Crystals that contain aluminium screened for a target band gap

Which of 10 crystals that contain aluminium has a band gap of 1.69 eV, within 0.07 eV? To answer this, the band gap is calculated with PBE in GPAW 26.7.0 for one candidate after another. The calculations were performed on crystal structures previously relaxed with PBEsol. Below is a table of the candidates and their known mean atomic mass.

<table>
<tr><th>candidate</th><th>mean atomic mass (u)</th></tr>
<tr><td>Zn2Al3InO8 (R-3m)</td><td>32.5</td></tr>
<tr><td>Al2SnPbO6 (R32)</td><td>47.6</td></tr>
<tr><td>AlGaPN (R3m)</td><td>35.4</td></tr>
<tr><td>AlFe3Ge (Pm-3m)</td><td>53.4</td></tr>
<tr><td>Al5As4P (Cm)</td><td>46.6</td></tr>
<tr><td>Al2Cu3 (C2/m)</td><td>48.9</td></tr>
<tr><td>Zn2AlGa2InO8 (Pm)</td><td>38.6</td></tr>
<tr><td>AlGa3In4N8 (P-4)</td><td>50.5</td></tr>
<tr><td>Al3Ga3PN5 (P1)</td><td>32.6</td></tr>
<tr><td>Y3AlGa2N6 (Cm)</td><td>43.1</td></tr>
</table>

The selection is guided by a trend seen in earlier results for crystals that contain aluminium: a higher mean atomic mass mostly comes with a smaller band gap.

The search begins with Zn2Al3InO8. Its band gap is 2.84 eV. This is too high, so the next candidate has a higher mean atomic mass: Y3AlGa2N6, whose mean atomic mass is 43.1 u. It gives 1.66 eV. That value is close enough to 1.69 eV, so this crystal is the one sought, found after two runs.